# Matching a chosen formation energy within crystals that contain magnesium

Aim: among 14 crystals that contain magnesium, find one with a formation energy of −1.8315 eV/atom, within 0.1000 eV/atom. Candidates are calculated one by one with SevenNet-0 in SevenNet 0.13.0.

The candidates, with their known mean atomic mass:

```
candidate	structure	mean atomic mass (u)
MgHfZnSnO6	R3	48.3
MgZnNF	P-6m2	30.7
Mg2ZnCdSn4O12	Pm	44.7
Mg2ZnCd3Se6	P2/m	77.1
Rb3NaMg4F12	Im-3m	30.2
Mg3ZnSe4	Pm-3m	56.8
Mg2TiGeO6	R3	26.5
Mg2SO	P4/mmm	24.2
MgTiO3	R-3	24.0
Mg5CdSb4	P-42m	72.1
YMg	CsCl type	56.6
Ba4Mg2P3Cl3	C2/m	66.4
CaMgZn2O4	P-42m	32.4
Mg2GaCuS4	I-42m	38.8
```

In earlier results for crystals that contain magnesium, the formation energy was mostly higher where the mean atomic mass was higher. This rule, limited to crystals that contain magnesium, informs the selection.

MgTiO3 is calculated first and gives −2.9989 eV/atom.

The result falls short. Choosing a higher mean atomic mass leads to Mg2ZnCdSn4O12 (44.7 u), which gives −1.7618 eV/atom.

This is the crystal in question, and the search ends.